Objective: find the pressure at which the maximum zone-centre phonon frequency without LO shift of SiC (P6_3mc) reaches 947.31 cm⁻¹, within 2.00 cm⁻¹. Method: PBEsol calculations in Quantum ESPRESSO 7.5. Only the settings 0, 3, 6 and 9 GPa can be run.

The search starts at 0 GPa, which gives 909.49 cm⁻¹. First run at an extreme setting: value too low. Remaining settings are all on one side. Next run: 6 GPa, result 934.99 cm⁻¹.

Drawing a straight line through the last two points puts the target near 8.9 GPa. The run at 9 GPa, the closest available setting, gives 946.98 cm⁻¹. This is within tolerance of the target, and the search ends.